The question here is which of 16 crystals of four elements reaches a maximum zone-centre phonon frequency without LO shift of 739 cm⁻¹, within 20 cm⁻¹. Candidates are calculated one after the other with PET-MAD-S 1.6, using UPET.

The table below lists the mean atomic mass of each candidate, which was known before the search began.

```
candidate    structure  mean atomic mass (u)
GaGeBiS4         I-4m2                 68.51
BaSnNCl            R3m                 76.37
Ti2W3CN4          P3m1                 71.53
LuMgCuAs2         P3m1                 82.53
Zr3Mo3C2N4       P-3m1                 53.46
TiInCN             R3m                 47.18
HfTi2Nb2N5        R-3m                 53.01
ScGaIn4N6           Cm                 54.83
YGaIn2N4          P3m1                 55.54
Sc3AlGa2N6        C2/m                 32.11
ZnSn2Pb2Te5       P4mm                135.52
CdAu2SiSe4         I-4                106.29
TaWCN               Cm                 97.70
BaCaPd2Si2        Pmm2                 74.40
Ge3SnTe2Se2       Pmmm                 93.72
AlIn4As3N2          C2                 73.90
```

Among crystals of four elements, earlier results suggest that the maximum zone-centre phonon frequency without LO shift mostly falls as the mean atomic mass rises. The search uses this to choose the next candidate.

CdAu2SiSe4 is calculated first, with a result of 365 cm⁻¹. The last result is too low, so a crystal with a lower mean atomic mass is next: YGaIn2N4, whose mean atomic mass is 55.54 u. It gives 723 cm⁻¹. It matches the target of 739 cm⁻¹, so the search ends here.